Among 11 crystals that contain selenium, I look for one whose elastic constant C11 is 40.30 GPa within 3.00 GPa. Each candidate gets its own CHGNet 0.3.0 calculation in the chgnet package.

From earlier calculations I already have the volume per atom for every candidate:

```
candidate        structure  volume per atom (Å³)
CdSe           zinc blende                  29.9
Ag2Se                Pn-3m                  31.6
Cd2SeS               P-4m2                  28.0
HgSe           zinc blende                  30.9
GeSe             rock salt                  22.7
Sn3Te2Se             P-3m1                  31.2
HgCdSe2              P-4m2                  30.3
Mg2SeS               P-4m2                  25.1
MgHgSe2              P-4m2                  29.0
MgSe             rock salt                  20.8
Ba2Fe2Se2Cl2O       I4/mmm                  22.9
```

In earlier results for crystals that contain selenium, the elastic constant C11 mostly went down when the volume per atom went up. This guides the search. I start with CdSe, which gives 62.50 GPa. Above the target. A crystal with a larger volume per atom comes next, Ag2Se with 31.6 Å³, giving 41.79 GPa. With this crystal the search is complete after two runs.